### Picking out one of the crystals that contain zinc by its effective hole mass

Using CP2K with LDA, I went through 12 crystals that contain zinc one at a time to find one with an effective hole mass of 0.251 mₑ, within 0.020 mₑ.

The table lists the band gap of each candidate, known from previous calculations.

```
candidate,band gap (eV)
MgZn3Te2Se2 (P3m1),0.33
ZnCd3Te4 (P3m1),0.69
Zn2CdHgSeS3 (Pm),0.36
ZnCd7S8 (P3m1),0.96
Zn6Te4SeS (P-4m2),1.06
InGaZnO4 (R3m),1.16
Zn8SeS7 (P3m1),1.53
ZnCd3Te4 (Cm),0.74
Zn3Cd3SeS5 (Cm),1.12
ZnCdSn2O4 (Imm2),0.76
MgZnGaAgS4 (I-4),1.62
ZnGa2SiAs4 (I-42m),0.81
```

Among crystals that contain zinc, a larger band gap has mostly gone with a larger effective hole mass in earlier results, so the search uses that as a guide.

1. I started with ZnCdSn2O4, which gives an effective hole mass of 0.557 mₑ.
2. That's too high, so next is a crystal with a smaller band gap: MgZn3Te2Se2, at 0.33 eV. It gives 0.242 mₑ.

This crystal fits the target of 0.251 mₑ. The search ends here.